This page records a search among 12 crystals that contain oxygen for a density of 11.46 g/cm³, with a tolerance of 0.20 g/cm³. Each candidate is calculated in turn with PBE in VASP 6.6.1. The mean atomic mass of all candidates is already available, as shown in the following table.

| candidate | mean atomic mass (u) |
|---|---|
| La2O3 (Pm-3m) | 65.2 |
| Mg2Zn3O (P4/nmm) | 43.5 |
| CuO (I4_132) | 39.8 |
| Cu6O (Fm-3m) | 56.8 |
| Sr4O3 (P-43m) | 56.9 |
| Ag4O3 (P-43m) | 68.5 |
| GeSnO2 (P4mm) | 55.8 |
| Mg4FeO3 (P4/nmm) | 25.1 |
| AlO (P4_2/mmc) | 21.5 |
| Ge2Sb3O (I4/mmm) | 87.8 |
| Zr2Ta3O2 (P-3m1) | 108.2 |
| Ga2SnO3 (P-3m1) | 51.0 |

Earlier results for crystals that contain oxygen show that those with a higher mean atomic mass mostly have a higher density, which guides the choice.

For GeSnO2, the first candidate, the calculated density is 5.51 g/cm³. This is below the target, so we move to a crystal with a higher mean atomic mass, namely Zr2Ta3O2 (108.2 u), which gives 11.60 g/cm³. That matches the target of 11.46 g/cm³, and the search stops after two runs.